Which of 11 crystals that contain titanium reaches a formation energy of -2.392 eV/atom, within 0.100 eV/atom? We answer this with PBEsol in GPAW 26.7.0, calculating one candidate at a time. Earlier calculations give the volume per atom of each candidate, listed below.

```
candidate  structure  volume per atom (Å³)
Sr2TiNbO6     P4/mmm                 12.42
TiCrP          P-62m                 12.44
TiIrWMo        F-43m                 14.98
TiNbO4         I-4m2                 12.11
TiZn2Ni      Heusler                 12.94
TiGeO4       P-42_1m                  9.96
TiTaGe2         P4mm                 16.17
TiCdBi2          R3m                 27.96
TiP        rock salt                 15.05
TiWN            P3m1                 11.94
ZrTiMoN3        P3m1                 10.26
```

This trend holds for crystals that contain titanium in earlier results: as the volume per atom gets larger, the formation energy mostly gets higher. It guides which candidate comes next.

The first candidate is TiWN, with a formation energy of -0.899 eV/atom. To bring the value down, the next candidate is TiGeO4, with a smaller volume per atom of 9.96 Å³. It gives -2.385 eV/atom. That matches the target of -2.392 eV/atom within the tolerance, and the search ends after two runs.